The target is an ionisation energy of 3.840 eV, with a tolerance of 0.070 eV. There are 9 films with (11-20) faces to choose from. We calculate them one at a time, with PBE in GPAW 26.7.0. The structures used here were not relaxed with the same method. They were relaxed beforehand with PBEsol. Before we start, let us look at what is known. Earlier calculations provide the band gap of each candidate. The table lists them.

| candidate | crystal structure | film | band gap (eV) |
|---|---|---|---|
| CdHgTeS(11-20) | P3m1 | 6.6 Å | 1.41 |
| Cd3TeSe2(11-20) | P3m1 | 4.4 Å | 2.15 |
| CaPbS2(11-20) | R-3m | 6.1 Å | 0.32 |
| B2PN(11-20) | P3m1 | 8.6 Å | 0.79 |
| Cs2TiBr3Cl3(11-20) | R3m | 14.8 Å | 1.73 |
| CdHgTeSe(11-20) | P3m1 | 8.9 Å | 1.10 |
| In2CS(11-20) | R3m | 5.7 Å | 0.45 |
| KMgAs(11-20) | P6_3mc | 4.5 Å | 0.97 |
| MgZnO2(11-20) | R3m | 9.7 Å | 1.93 |

Earlier work on films with (11-20) faces gives us a hint. If the band gap is larger, the ionisation energy is mostly higher as well. We follow this hint when choosing. The search starts at Cd3TeSe2(11-20). There the ionisation energy is 5.517 eV. The target is lower than this. We move to a crystal with a smaller band gap. That is CdHgTeSe(11-20), at 1.10 eV. The result is 5.368 eV. This result is too high. So we pick a crystal with a smaller band gap. We choose In2CS(11-20), whose band gap is 0.45 eV. It gives 4.734 eV. The result is above what we want. We turn to CaPbS2(11-20), which has a smaller band gap of 0.32 eV. Its calculation gives 3.803 eV. This crystal is the one we wanted. The search ends after four runs.